Finding a crystal with a given volume per atom among crystals of space group Pm-3m that contain oxygen

The search covers 12 crystals of space group Pm-3m that contain oxygen, with the goal of a volume per atom of 12.8 Å³ within 0.7 Å³. One candidate at a time is calculated with SevenNet-0, run in SevenNet 0.13.0.

The mean atomic mass is already known for each candidate and is listed in the following table.

| candidate | mean atomic mass (u) |
|---|---|
| Ba3SiO | 91 |
| Ca3SnO | 51 |
| Li3OF | 11 |
| Sr3CdO4 | 55 |
| MgZn3O4 | 36 |
| Mg3NiO4 | 24 |
| Li3BrO | 23 |
| Na3IO | 42 |
| Mg3ZnO4 | 25 |
| Na3AuO | 56 |
| Sr3InO | 79 |
| Ca3PbO | 69 |

The search is guided by a trend seen in earlier results for crystals of space group Pm-3m that contain oxygen, where a higher mean atomic mass mostly comes with a larger volume per atom.

We begin with Li3OF, for which the calculation gives 9.9 Å³. To raise the value toward the target, we move to a higher mean atomic mass with Li3BrO, whose mean atomic mass is 23 u. Its result is 12.8 Å³. The result falls within the tolerance, so this crystal is the one sought, found after two runs.